We search 9 crystals that contain antimony for a formation energy of -0.1805 eV/atom, within 0.0400 eV/atom, calculating one candidate at a time with SevenNet-0+D3(BJ) in SevenNet. For reference, the table lists the mean nearest-neighbour distance of each candidate, taken from earlier calculations.

| candidate | mean nearest-neighbour distance (Å) |
|---|---|
| Ga2In2SbAs3 (R3m) | 2.550 |
| AgSbO3 (R-3) | 2.087 |
| InSbTe2S (R3m) | 2.858 |
| SbI3Cl3F5 (P1) | 2.132 |
| BiSbTe3 (P2/m) | 3.049 |
| Sc2Sb2Te5Se (R3m) | 2.896 |
| In2BiSbTe6 (R3m) | 3.001 |
| AlGaSbAs (Cm) | 2.505 |
| Bi3SbO7 (P-1) | 2.112 |

To decide which candidate to try, we rely on earlier results for crystals that contain antimony, in which those with a larger mean nearest-neighbour distance mostly also have a higher formation energy.

1. InSbTe2S is calculated first, and its formation energy is -0.3295 eV/atom.
2. The result is too low, so we pick In2BiSbTe6, which has a larger mean nearest-neighbour distance of 3.001 Å. Its calculation gives -0.2549 eV/atom.
3. Since the result is below the target, we turn to a crystal with a larger mean nearest-neighbour distance, namely BiSbTe3 (3.049 Å). It gives -0.1981 eV/atom.

This crystal satisfies the target of -0.1805 eV/atom, which ends the search.